## A screen of crystals that contain zinc by maximum zone-centre phonon frequency without LO shift

We look for a crystal with a maximum zone-centre phonon frequency without LO shift of 501.7 cm⁻¹, allowing 20.0 cm⁻¹, among 10 crystals that contain zinc. One candidate at a time is calculated with SevenNet-0 in SevenNet.

Earlier calculations give the volume per atom for every candidate, as listed below.

| candidate | structure | volume per atom (Å³) |
|---|---|---|
| RbZnCO3F | P-6m2 | 13.80 |
| MgZn5S6 | R3 | 20.73 |
| Zn5HgO6 | P3m1 | 13.25 |
| NaYZn6P5 | I4mm | 19.22 |
| Zn2CuO3 | Cm | 12.19 |
| MgZn2CdO4 | P-42m | 13.47 |
| La2TiZnO6 | Fm-3m | 12.45 |
| Zn11Cd | Pmm2 | 15.83 |
| Ca3ZnCu2O6 | P2/m | 12.16 |
| ScZn4InO7 | P6_3/mmc | 12.84 |

To choose among the candidates, we use what earlier results for crystals that contain zinc show: a larger volume per atom mostly comes with a lower maximum zone-centre phonon frequency without LO shift. The search starts with Zn5HgO6, which gives 532.2 cm⁻¹. That is too high, so the next candidate has a larger volume per atom: MgZn2CdO4, with 13.47 Å³. It gives 493.0 cm⁻¹. That is within the tolerance of the target, and this crystal is the one we wanted.